Searching crystals of space group P2/m for a wanted formation energy

The task: find, among 12 crystals of space group P2/m, one with a formation energy of −1.85 eV/atom, to within 0.08 eV/atom. Each candidate is calculated separately with PBEsol in Quantum ESPRESSO 7.5.

Each candidate's mean nearest-neighbour distance has been calculated before. The values are listed below.

| candidate | mean nearest-neighbour distance (Å) |
|---|---|
| Ta3NbC2 | 2.1775 |
| Si3Sn | 2.4135 |
| Nb6P5C | 2.3695 |
| YGa5N6 | 2.0938 |
| Ti3TaNb2C6 | 2.1640 |
| HfTiO | 2.1721 |
| Hf5TaN6 | 2.2289 |
| Ti3Al2Cu | 2.7135 |
| Cu2PdPtO4 | 1.9416 |
| Y6ScAlN8 | 2.3386 |
| TaW7 | 2.7257 |
| Co4NiCu2Ir | 2.4800 |

We use a trend from earlier results. In crystals of space group P2/m, the formation energy is mostly higher when the mean nearest-neighbour distance is larger.

For Y6ScAlN8, the first candidate, the formation energy is −1.73 eV/atom. This is too high. So the next crystal should have a smaller mean nearest-neighbour distance. We take Hf5TaN6, with mean nearest-neighbour distance 2.2289 Å. It gives −1.82 eV/atom. This is the crystal we wanted. It took two runs.